This entry determines, by PBEsol calculations in VASP 6.6.1, the share of Pb replaced by Sn at which Pb4TeSe2S (Pmmm) attains a volume per atom of 28.341 Å³ within 0.100 Å³. Calculations can be done at 0, 25, 50, 75 and 100 % and at no other settings.

Beginning with 50 %, I get 27.918 Å³.

The value is below the target. A single run does not tell me the direction, so I try 75 % next and get 27.201 Å³.

On a straight line through the last two runs the target lies at about 35 %, so I go to 25 %, the nearest setting on offer. It gives 28.341 Å³.

This result lies close enough to 28.341 Å³, and the search ends after three runs.